The question is at which strain along [010] under uniaxial stress the transverse strain of Cd5PbSe4S2 (Cm) reaches −0.566 %, within 0.050 %. We answer it with PBEsol calculations in VASP 6.6.1. The available runs are at -1.5, -0.75, +0.75 and +1.5 % only.

The first calculation is at −0.75 %, and it gives 0.274 %.
We are too high at the moment. We know that a crystal that is stretched in one direction usually shrinks across it. That points to +1.5 %, which gives −0.549 %.
This is close enough to −0.566 %, within the tolerance. The search ends after two runs.